It is asked at which strain along [010] under uniaxial stress the volume per atom of Sc2GeTe2S2 (Imm2) reaches 25.43 Å³, within 0.03 Å³. The question is answered by calculations with r2SCAN in VASP. The settings open to calculation are restricted to -0.75, 0, +0.75 and +1.5 %.

A value of 25.22 Å³ results from the first run, at 0 %. Because the current result is too low and stretching a crystal usually gives it more volume, the search proceeds to +0.75 %. The value found there is 25.38 Å³. The target has been approached but not reached, and the next run is accordingly made further on, at +1.5 %. The result is 25.53 Å³. No setting meets the tolerance. The settings +0.75 % and +1.5 % are neighbours, and their results enclose the target of 25.43 Å³ without either coming close enough. Of the two, +0.75 % comes closest, giving 25.38 Å³. Interpolating linearly between them, the target would be reached at about +1.00 %.

The runs described above are listed in the table below in the order in which they were carried out.

| strain (%) | volume per atom (Å³) |
|---|---|
| 0 | 25.22 |
| 0.75 | 25.38 |
| 1.5 | 25.53 |